Among 13 crystals that contain indium, find one with an effective hole mass of 0.29 mₑ (tolerance 0.06 mₑ). Calculations: PBE in GPAW, one candidate per run. Here are the candidates with their band gap, taken from earlier calculations:

| candidate | structure | band gap (eV) |
|---|---|---|
| KInS2 | R-3m | 1.86 |
| Al2InP3 | P3m1 | 1.35 |
| Al2InSbAs2 | I-4m2 | 0.54 |
| LiInTeSe | I2_12_12_1 | 1.44 |
| In4Tl4I3Br4Cl | I4mm | 1.55 |
| AlInCO | P6_3mc | 0.30 |
| Al5InP6 | P3m1 | 1.41 |
| Al5InAsP5 | R3 | 1.86 |
| YInSi2O7 | C2 | 3.51 |
| ScInO3 | P2/m | 1.43 |
| Sr2NbInN4 | C2/m | 0.48 |
| AlInO3 | R-3c | 2.03 |
| Al2InAsP2 | Cm | 1.35 |

For crystals that contain indium, previous calculations show band gap and effective hole mass mostly rising together: a larger band gap, a larger effective hole mass. The choice follows from that. First up: ScInO3, giving 0.64 mₑ. Above the target. A smaller band gap is tried with Al2InP3 (1.35 eV), which gives 0.30 mₑ. Al2InP3 meets the target with 0.30 mₑ, against 0.29 mₑ, after two runs.